To find a crystal among 15 crystals that contain sulfur whose band gap is 0.426 eV, within 0.100 eV, we run LDA calculations in FLEUR for one candidate at a time. The geometries used here come from an earlier relaxation with PBEsol. Below we list the mean atomic mass of all candidates, which is already known.

| candidate | structure | mean atomic mass (u) |
|---|---|---|
| Hf2SN2 | P6_3/mmc | 83.4 |
| NaBiS2 | R-3m | 74.0 |
| Ba2CeWS6 | P4/mmm | 79.1 |
| Pd3Bi2S2 | R-3m | 114.5 |
| NaNbSO2 | P4/mmm | 36.0 |
| MgSc2S4 | spinel | 34.6 |
| MgZn2CdSe2S2 | P3m1 | 61.2 |
| Zn6TeSe3S2 | P3m1 | 68.4 |
| Pb3Te2S | P-3m1 | 151.5 |
| HgPb2TeS2 | P3m1 | 134.5 |
| LiLaSO | P4/nmm | 48.5 |
| GePbSeS | Pmn2_1 | 97.7 |
| Mg3ZnS4 | C2/m | 33.3 |
| Hg2TeS | R-3m | 140.2 |
| Na4Mg2SeS3 | Fmm2 | 31.6 |

Earlier results for crystals that contain sulfur show that those with a higher mean atomic mass mostly have a smaller band gap. This guides the choice of the next candidate.

The search opens with LiLaSO, whose band gap is 3.014 eV. This is too high, so we turn to a crystal with a higher mean atomic mass: Pb3Te2S, with 151.5 u. It gives 0.442 eV. The result agrees with 0.426 eV within the tolerance, so this is the crystal that was sought.